**Searching among films that contain silicon for a target work function**

This section seeks, among 13 films that contain silicon, one whose work function is 3.63 eV within 0.07 eV. Each candidate is calculated in turn with WC in SIESTA.

Listed in the following table is the mean nearest-neighbour distance of each candidate, as obtained in earlier calculations.

| candidate | crystal structure | film | mean nearest-neighbour distance (Å) |
|---|---|---|---|
| PdPtSiGe(100) | Pmn2_1 | 7.2 Å | 2.42 |
| TiSi(100) | Cmmm | 9.1 Å | 2.62 |
| PdSi(001) | Pnma | 12.3 Å | 2.43 |
| Si3Sn3S2O10(010) | – | 10 Å, S at the surface | 1.90 |
| Si3Sn3Se2O10(010) | – | 10 Å, Se at the surface | 1.91 |
| Si2GeC(11-20) | P3m1 | 5.1 Å | 2.01 |
| CoNiSi2(010) | Pmn2_1 | 5.1 Å | 2.28 |
| NiSi2P3(100) | Imm2 | 3.5 Å | 2.24 |
| Nb3GaSi3As2(100) | – | 10 Å, Ga at the surface | 2.58 |
| SrSi2(001) | P4_332 | 4.9 Å | 2.62 |
| Co2SiGe(001) | P2_1 | 9.0 Å | 2.28 |
| NbSiAs(100) | – | 10 Å, As at the surface | 2.58 |
| NiPtSi2(010) | Pmn2_1 | 10.8 Å | 2.34 |

Earlier results for films that contain silicon show that those with a larger mean nearest-neighbour distance mostly have a smaller work function. This guides the choice among the candidates.

A first calculation for PdSi(001) yields 4.57 eV. Next comes TiSi(100), chosen for its larger mean nearest-neighbour distance of 2.62 Å because the last result was too high, and it yields 3.67 eV. This crystal is therefore the one that was sought.